Identifying, among films that contain scandium, a crystal with a specified ionisation energy

Which of 11 films that contain scandium has an ionisation energy of 6.25 eV, to within 0.10 eV? To answer this, the ionisation energy is calculated with PBE in Quantum ESPRESSO for one candidate at a time.

The table below lists the mean nearest-neighbour distance of each candidate, taken from earlier calculations.

| candidate | crystal structure | film | mean nearest-neighbour distance (Å) |
|---|---|---|---|
| ScTiCN(11-20) | R3m | 6.2 Å | 2.0073 |
| Sc3AlN4(11-20) | R-3m | 4.7 Å | 2.0632 |
| Sc4AlInN6(010) | Cmmm | 13.4 Å | 2.1455 |
| ScAlInN3(11-20) | P3m1 | 7.9 Å | 2.0723 |
| ScIn2N3(100) | Cmc2_1 | 16.0 Å | 2.1111 |
| ScZnInO4(11-20) | R3m | 6.9 Å | 1.9931 |
| Y2Sc2InN5(110) | I4/mmm | 4.7 Å | 2.2127 |
| ScGaO3(100) | C2/m | 6.3 Å | 1.8995 |
| LaScAl2O6(100) | Imm2 | 8.0 Å | 1.9630 |
| Y2ScInN4(11-20) | R-3m | 6.8 Å | 2.1573 |
| ScInO3(0001) | R-3 | 9.7 Å | 2.0756 |

Among films that contain scandium, a larger mean nearest-neighbour distance has in earlier results mostly gone together with a lower ionisation energy. The search draws on this tendency. For Sc4AlInN6(010), the first candidate, the calculation yields 3.81 eV. The result lies below the target. A candidate with a smaller mean nearest-neighbour distance is therefore selected, namely LaScAl2O6(100), at 1.9630 Å, and its calculation yields 6.23 eV. This crystal is therefore the one sought, and the search ends.